The target is a minimum direct gap of 1.270 eV for AlGa5P6 (P3m1), with a tolerance of 0.006 eV. The setting varied is the strain along [1-100] under uniaxial stress. Each run uses PBEsol in SIESTA 5.4.2. The crystal structures had been relaxed with PBE before these calculations. Calculations are available only at -1, -0.5, 0, +0.5 and +1 %.

At 0 %, the first run gives 1.322 eV. This is above the target. A second point is needed to see the trend. At +1 % the value is 1.218 eV.

The last two runs define a straight line. It meets the target at about +0.50 %. The next run is at +0.5 %, the nearest available setting, and gives 1.270 eV. This is within the tolerance. The search ends here.

The following table repeats the runs from the text. Their order matches the order in which they were made.

| strain (%) | minimum direct gap (eV) |
|---|---|
| 0 | 1.322 |
| 1 | 1.218 |
| 0.5 | 1.270 |